This search looks among 11 films that contain indium for one with a surface energy of 0.800 J/m², within 0.080 J/m². Candidates are calculated one by one with PET-OMAD-S in UPET.

The mean nearest-neighbour distance of every candidate is known from earlier calculations. We list them below.

| candidate | crystal structure | film | mean nearest-neighbour distance (Å) |
|---|---|---|---|
| In2AuSb3(010) | Imm2 | 7.0 Å | 2.75 |
| In2Ag3BiO6(010) | C2/m | 5.1 Å | 2.05 |
| Ga2InAsP2(010) | Imm2 | 6.0 Å | 2.40 |
| InAu3(100) | Pmmn | 4.7 Å | 2.91 |
| Al2GaInN4(100) | I-4 | 9.0 Å | 1.87 |
| Sc2Al2InN5(110) | C2/m | 8.8 Å | 1.98 |
| GaIn2AsP2(010) | Imm2 | 6.2 Å | 2.48 |
| In4Te3(10-11) | R-3m | 11.1 Å | 2.97 |
| AlIn4AsP4(11-20) | R3m | 4.1 Å | 2.45 |
| In2Au(110) | antifluorite | 11.5 Å | 2.82 |
| In5As3N2(11-20) | R3m | 4.0 Å | 2.28 |

For films that contain indium, earlier results link the mean nearest-neighbour distance and the surface energy. A larger mean nearest-neighbour distance mostly means a lower surface energy. The choice of candidates follows this rule.

The search begins with In2AuSb3(010). Its surface energy is 0.388 J/m².

The result is below the target. The next choice is GaIn2AsP2(010), with a smaller mean nearest-neighbour distance of 2.48 Å. It gives 0.714 J/m².

A straight line through the last two points suggests a mean nearest-neighbour distance of about 2.41 Å. The candidate left that comes nearest is Ga2InAsP2(010), with 2.40 Å. It gives 0.839 J/m².

This is the crystal we were looking for. No more candidates are needed.